Finding a crystal with a given volume per atom among crystals that contain manganese

The task is to find, among 9 crystals that contain manganese, one whose volume per atom equals 12.1 Å³ within 0.3 Å³. Calculations with MACE-MPA-0 in MACE are done one candidate at a time. The mean atomic mass requires no new calculation. The table shows it for every candidate.

```json
[
  {"candidate": "MnCu3 (Pmmm)", "mean atomic mass (u)": 61.39},
  {"candidate": "MnSbO3 (R3m)", "mean atomic mass (u)": 44.94},
  {"candidate": "CaMn4ZnSe8 (F-43m)", "mean atomic mass (u)": 68.36},
  {"candidate": "MnFe2Si (Heusler)", "mean atomic mass (u)": 48.68},
  {"candidate": "MnGaPd2 (Heusler)", "mean atomic mass (u)": 84.38},
  {"candidate": "MnFe4Co3 (Cmmm)", "mean atomic mass (u)": 56.89},
  {"candidate": "VMn2AlO6 (R3)", "mean atomic mass (u)": 28.38},
  {"candidate": "MnMoS3 (P2_1/m)", "mean atomic mass (u)": 49.41},
  {"candidate": "Mn3Ge (Cu3Au type)", "mean atomic mass (u)": 59.36}
]
```

Earlier results for crystals that contain manganese show a pattern. Those with a higher mean atomic mass mostly have a larger volume per atom. This guides the choice of candidates. We begin with MnCu3. The result is 12.6 Å³. The value is too high. A lower mean atomic mass is called for, so MnFe4Co3 comes next (56.89 u). The result is 11.6 Å³. A straight line through the two latest results suggests a mean atomic mass of about 59.14 u. Since Mn3Ge lies nearest, at 59.36 u, it is calculated next. The value is 12.3 Å³. The result matches the target of 12.1 Å³. This crystal is the one sought.